At which strain along [11-20] under uniaxial stress does the volume per atom of AlMo4C3 (P6_3/mmc) reach 11.92 Å³, within 0.02 Å³? This was determined by PBEsol calculations in GPAW 26.7.0. The available settings are limited to -3, -1.5, 0, +1.5 and +3 %.

The value obtained at 0 %, the starting point, is 11.85 Å³.

So far the value is too low. It is known that stretching a crystal usually gives it more volume. The search therefore continues with +1.5 %, and the result is 11.92 Å³. The result is within the tolerance, so no further runs are needed. The search required two runs in total.